For AlSb (zinc blende), the aim is a volume per atom of 29.20 Å³ within 0.04 Å³. The strain along [110] under uniaxial stress is varied, and each setting is calculated with revPBE+D3 in SIESTA. The calculations are restricted to the following settings: -3, -1.5, 0, +1.5 and +3 %.

The first run, at +1.5 %, gives 29.91 Å³. With the value too high, the choice of the next setting follows from the fact that stretching a crystal usually gives it more volume. Accordingly, 0 % is tried next, and it yields 29.69 Å³. A straight line through the last two runs reaches the target at about -3.3 %. The nearest available setting is -3 %, which gives 29.23 Å³. This lies within the tolerance, which completes the search.